Finding the biaxial strain in the (0001) plane that gives Cu2TeSe (P-6m2) the wanted Fermi velocity

For Cu2TeSe (P-6m2), we search for the biaxial strain in the (0001) plane that gives a Fermi velocity of 5.564 ×10⁵ m/s, within 0.030 ×10⁵ m/s. Each run uses revPBE in SIESTA. We pick the answer from -3, -2, -1 and 0 %, because those are the only settings we can run.

Our first run uses 0 % and returns 5.761 ×10⁵ m/s. Our first run sits at an extreme setting, and its value comes out too high. Only settings on one side remain, so we try -2 % next, which gives 5.632 ×10⁵ m/s.

Fitting a straight line to the last two runs puts the target near -3.1 %. We take -3 %, the closest setting, which yields 5.494 ×10⁵ m/s. The search ends without a match. The neighbouring settings -3 % and -2 % bracket 5.564 ×10⁵ m/s, yet both results miss the tolerance. -2 % comes closest at 5.632 ×10⁵ m/s, and linear interpolation between the two puts the target at about -2.5 %.